We screened 10 crystals of four elements for a shear modulus of 31 GPa, within 3 GPa, by calculating one candidate at a time with PBE in the unnamed plane-wave code. For each candidate, the volume per atom had been obtained in earlier calculations. These values are shown below.

| candidate | volume per atom (Å³) |
|---|---|
| HfNbAlC (P-3m1) | 15.7 |
| ScAl2InN4 (Pm) | 12.7 |
| ZnCd3SeS3 (Pmm2) | 25.3 |
| LaYTa2O8 (C2) | 13.3 |
| ZnAlTlO4 (R3m) | 12.2 |
| AlInCdO4 (R3m) | 12.7 |
| Ca2Mg4As3N (Cm) | 21.5 |
| SrHf2PbO6 (Pmm2) | 14.5 |
| CdHgTeS (P-4m2) | 31.2 |
| SiGe4SnN8 (P1) | 11.9 |

Candidates were chosen according to earlier findings for crystals of four elements, in which a larger volume per atom mostly accompanied a lower shear modulus.

For SrHf2PbO6, calculated first, the shear modulus came out as 60 GPa. As the result was too high, Ca2Mg4As3N followed, with a larger volume per atom of 21.5 Å³. It gave 30 GPa. This value fell within the tolerance, so the crystal was accepted and the search was concluded.